To find the share of In replaced by Al at which the volume per atom of In4SbAs2P (Pmm2) comes to 26.1 Å³ (within 0.3 Å³), I did a series of MACE-MPA-0 calculations with MACE 0.3.16. Keep in mind that the calculations can only be done at 0, 25, 50, 75 and 100 %.

First I tried 0 % and got 30.3 Å³. After the first result came back too high at an end of the range, the search could only go one way. 50 % was next in line and returned 26.9 Å³.

That went the right way but not far enough, so I went further, to 75 %. It gave 25.5 Å³. Neither of the adjacent settings 50 % and 75 % gets within the tolerance, although 26.1 Å³ lies between what they give. The best of them is 75 %, with 25.5 Å³. By linear interpolation the target would be reached at about 64 %, which is not one of the available settings.